Here 12 crystals of two elements are screened for a band gap of 3.1 eV, with a tolerance of 0.1 eV, by calculating one candidate after the other with PBE+U in Elk. These calculations start from structures that had already been relaxed with PBE.

The table below gives the mean atomic mass of each candidate, which is already available.

```
candidate    structure  mean atomic mass (u)
ZnTe          wurtzite                    96
ZnS        zinc blende                    49
CaF2          fluorite                    26
HgF2          fluorite                    80
ZnF2          fluorite                    34
ZnO        zinc blende                    41
ZnS           wurtzite                    49
ZnTe       zinc blende                    96
CdS        zinc blende                    72
TiO2            rutile                    27
CdF2          fluorite                    50
BeS        zinc blende                    21
```

Since earlier results for crystals of two elements show that a higher mean atomic mass mostly comes with a smaller band gap, that relation is used to decide which candidate to try.

The search begins with ZnTe (wurtzite), for which the band gap is 1.3 eV.

Being too low, this calls for a candidate with a mean atomic mass that is lower. CdS, at 72 u, gives 1.0 eV.

This is a step away from the target for CdS, which the rule of thumb did not predict, so the mean atomic mass is not the whole story. The search continues with the remaining candidates. As the result lies below the target, the search continues with ZnO, where the mean atomic mass is lower at 41 u, and obtains 1.2 eV.

That is too low, so the next candidate should have a mean atomic mass that is lower: BeS, with 21 u. It gives 3.1 eV.

This crystal fits the requirement, so no further candidates need to be checked.